At which biaxial strain in the (0001) plane does Ge4SnTe4Se (R3m) have a band gap of 0.731 eV, to within 0.020 eV? We address this with rVV10 calculations in VASP 6.6.1. Runs were possible only at the settings -2.4, -1.2, 0, +1.2 and +2.4 %.

We begin at 0 %. The result is 0.606 eV. This undershoots the target. To learn which way to move, we try +1.2 %. The result is 0.658 eV. A linear estimate from the last two points puts the target near +2.9 %. We run at +2.4 %, the closest setting available. The result is 0.717 eV. This value meets the target of 0.731 eV within the tolerance. The search is complete.